**Choice of a crystal with a prescribed c-axis lattice thermal conductivity at 300 K from crystals that contain cadmium**

To find which of 11 crystals that contain cadmium has a c-axis lattice thermal conductivity at 300 K of 5.91 W/(m K) within 0.30 W/(m K), I calculated the candidates one by one using UPET 0.3.1 at the PET-MAD-S 1.6 level. Below, each candidate is listed with its mean atomic mass, which is already known.

| candidate | structure | mean atomic mass (u) |
|---|---|---|
| CdHgS2 | P-4m2 | 94 |
| ZnCdO2 | P-4m2 | 52 |
| ZnCd2S3 | P3m1 | 64 |
| CaCd2As2 | P-3m1 | 83 |
| Cd4Te2SeS | P3m1 | 102 |
| CdAs2 | I4_122 | 87 |
| MgCdSe2 | R-3m | 74 |
| MgCd2SeS2 | I-4m2 | 65 |
| MgCdTe2 | P-4m2 | 98 |
| Cd2HgS3 | I-4m2 | 87 |
| Cd2HgSeS2 | I-4m2 | 95 |

For crystals that contain cadmium, earlier results indicate that the c-axis lattice thermal conductivity at 300 K is mostly lower where the mean atomic mass is higher. I chose the candidates accordingly.

A first calculation for MgCdSe2 gave 2.08 W/(m K). The value was too low. ZnCd2S3 has a lower mean atomic mass (64 u) and gave 7.27 W/(m K). I estimated the required mean atomic mass at about 67 u with a straight line through the last two points. MgCd2SeS2, at 65 u, was the closest match left and gave 6.01 W/(m K). That places the crystal within the tolerance, and the search among the candidates ended there.